**Determination of the biaxial strain in the (001) plane at which Sr2SnO4 (I4/mmm) reaches a specified strain normal to the plane**

At which biaxial strain in the (001) plane does the strain normal to the plane of Sr2SnO4 (I4/mmm) come to -0.474 %, to within 0.090 %? Calculations with PET-MAD-S 1.6 in UPET 0.3.1 are used to answer this. Calculations are available only at the following settings: -1.5, -0.75, +0.75 and +1.5 %.

The first run, at +1.5 %, gives -0.976 %. So far the result is too low. It is known that a crystal that is stretched in a plane usually gets thinner across it. The search therefore moves to +0.75 %, which yields -0.488 %. This is close enough to the target of -0.474 % to satisfy the tolerance. The search therefore ends, having required two runs.